The target was a density of 9.120 g/cm³ for NbFe3 (Cu3Au type), with a tolerance of 0.200 g/cm³, and the setting to find was the share of Nb replaced by Ta. All runs used PBEsol in VASP. The set of settings open to calculation was 0, 25, 50, 75 and 100 %, and nothing else.

I started at 50 %, which gave 10.623 g/cm³. The value was above the target, but a single run gave no direction, so I tried 75 % as well. That gave 11.378 g/cm³. The last two runs, joined by a straight line, pointed to about 0 %. The closest setting I could use was 0 %, and it gave 9.112 g/cm³. That was within the tolerance of the target, so the search stopped there.

Here are all the runs described above, in the order I ran them:

```
share replaced (%)  density (g/cm³)
50                           10.623
75                           11.378
0                             9.112
```